Calculations with PBE, run in VASP 6.6.1, are used to find the thickness of a film with (11-20) faces that gives Al2AsP (R3m) a band gap of 0.339 eV within 0.030 eV. Runs may be made at 6, 9.9, 13.9 and 17.9 Å. No other settings are possible.

The initial run at 17.9 Å gives a value of 1.021 eV. The first value, obtained at the extreme setting, exceeds the target. Only one side is left open, and the next run, with 13.9 Å, gives 0.934 eV. The direction was correct but the distance insufficient, so 6 Å is tried next. It yields 0.358 eV. This value meets the tolerance, and no further runs are needed.